At which biaxial strain in its plane does the band gap of Ga2In4Se5S (single layer) reach 1.48 eV, give or take 0.03 eV? Calculations with PBEsol in GPAW 26.7.0 can answer that. Only -1.5, -0.75, 0, +0.75 and +1.5 % are available as settings for the runs.

At +0.75 %, the first calculation comes out at 1.59 eV. It is too high so far, but one run alone cannot tell us which way to move. A second run at -0.75 % gives 1.86 eV. A linear estimate from the last two runs points to about +1.36 %. The nearest setting we can use is +1.5 %, and it gives 1.46 eV. This meets the target of 1.48 eV within the tolerance, so no further runs are needed. In all, the search took three runs.